The aim is to find the biaxial strain in the (0001) plane at which the mean nearest-neighbour distance of AlGa5N6 (R3) reaches 1.9130 Å, to within 0.0010 Å. The mean nearest-neighbour distance is calculated with PET-OMat-S in UPET. Calculations are available only at the following settings: -2.4, -1.6, -0.8 and 0 %.

The first run, at 0 %, gives 1.9394 Å. As the result to date is too high, and because stretching a crystal usually moves its atoms apart, the search moves to -1.6 %. This gives 1.9215 Å. A straight line through the last two runs reaches the target at about -2.36 %. The nearest available setting is -2.4 %, which gives 1.9126 Å. The result agrees with the target of 1.9130 Å within the tolerance, so the search stops here.

The following table gives each of these runs in turn, in the order in which they were carried out.

```
strain (%)	mean nearest-neighbour distance (Å)
0	1.9394
-1.6	1.9215
-2.4	1.9126
```